Target: a maximum atomic spin moment of 2.702 μB, within 0.100 μB, among 9 crystals of space group Amm2. Each candidate is calculated separately with PBEsol in Quantum ESPRESSO.

Table: mean nearest-neighbour distance of the candidates, from earlier calculations.

```
candidate	mean nearest-neighbour distance (Å)
TaMnB2	2.035
FeCuBC	1.833
Cu2SeSO8	1.635
MnFeNi3Pd3	2.549
CoNi2Pd3	2.542
Mn4Cu4As3P	2.369
NbMoO5	1.895
MnFePd3Pt3	2.707
MnFeCo3Pd3	2.533
```

Among crystals of space group Amm2, a larger mean nearest-neighbour distance mostly goes with a larger maximum atomic spin moment, according to earlier results. The choice of the next candidate follows this trend.

MnFePd3Pt3 is taken first. Result: 3.757 μB.

This is too high, so a crystal with a smaller mean nearest-neighbour distance is next: MnFeCo3Pd3, with a mean nearest-neighbour distance of 2.533 Å. It gives 3.349 μB.

A straight line through the previous two results gives a mean nearest-neighbour distance of about 2.257 Å for the target. Next is Mn4Cu4As3P (2.369 Å), the nearest remaining, with 2.756 μB.

With a deviation from 2.702 μB inside the tolerance, this crystal is the one sought.